The question is what biaxial strain in the (110) plane brings the mean nearest-neighbour distance of BaSnO3 (cubic perovskite) to 2.2203 Å, give or take 0.0020 Å. It is settled by PBEsol calculations in VASP 6.6.1. No setting other than -2.4, -1.2, 0, +1.2 and +2.4 % can be run.

First run at 0 %: the result is 2.2388 Å.

So far the result is too high. It is known that stretching a crystal usually moves its atoms apart. The search therefore moves to -1.2 %, which gives 2.2201 Å.

That is within the tolerance, so the search ends here.